We search 8 crystals that contain tungsten for a density of states near the Fermi level of 0.65 states/eV per atom, within 0.02 states/eV per atom, calculating one candidate at a time with RPBE in PySCF. The crystal structures had been relaxed beforehand with a different method, PBE. What we know beforehand is the mean atomic mass of every candidate, listed here:

```
candidate        mean atomic mass (u)
NbW2 (Cmmm)                    153.53
HfW3C4 (P-43m)                  97.26
NbW (CsCl type)                138.37
NbW (Cmmm)                     138.37
NbW (P2_1/m)                   138.37
WP2 (Cmc2_1)                    81.93
WSiGe (I4mm)                    94.85
NbW (R-3m)                     138.37
```

Among crystals that contain tungsten, a higher mean atomic mass has mostly gone together with a higher density of states near the Fermi level in earlier results. This trend, which we apply only within crystals that contain tungsten, guides our choice.

For the first candidate, WP2, the calculation gives 0.18 states/eV per atom. As this falls short, the next choice is NbW (Cmmm), whose mean atomic mass of 138.37 u is higher, and its result is 0.66 states/eV per atom. The search is thus finished after two runs, since this crystal is the one we set out to find.